The task is to find, among 10 crystals that contain silver, one with a bulk modulus of 33.9 GPa within 5.0 GPa. Candidates are calculated one after another using PET-MAD-S 1.6 in UPET.

For each candidate the formation energy is known from earlier work, and the values are shown below.

| candidate | structure | formation energy (eV/atom) |
|---|---|---|
| SrAgN | P4_2/mmc | -0.34 |
| Al5AgTe8 | F-43m | -0.46 |
| AgMo | Cmmm | 0.56 |
| Li4CuAgP2 | R3m | -0.52 |
| LaAg | CsCl type | -0.26 |
| BaTiAg2Se4 | I222 | -1.15 |
| Ag6AsPSe8 | Pm | -0.14 |
| CuAgRhIr | P3m1 | 0.14 |
| Al3Ag | Cu3Au type | 0.01 |
| CuAgSn | R-3m | 0.11 |

Among crystals that contain silver, a higher formation energy has mostly gone with a higher bulk modulus in earlier results. This helps us decide which candidate to try.

First, LaAg is calculated, giving a bulk modulus of 51.2 GPa.

Since the value is too high, we try Al5AgTe8, whose formation energy is lower at -0.46 eV/atom. The result is 55.2 GPa.

Contrary to the rule of thumb, Al5AgTe8 takes us further from the target. Clearly the formation energy does not decide everything, but we carry on. To bring the value down, we pick a crystal with a lower formation energy: Li4CuAgP2, at -0.52 eV/atom. This gives 64.0 GPa.

The result for Li4CuAgP2 moved away from the target, against the rule of thumb, so the formation energy is not all that matters. The search continues. Since the value is too high, we try BaTiAg2Se4, whose formation energy is lower at -1.15 eV/atom. The result is 36.2 GPa.

The target of 33.9 GPa is met within the tolerance, so this is the crystal we wanted.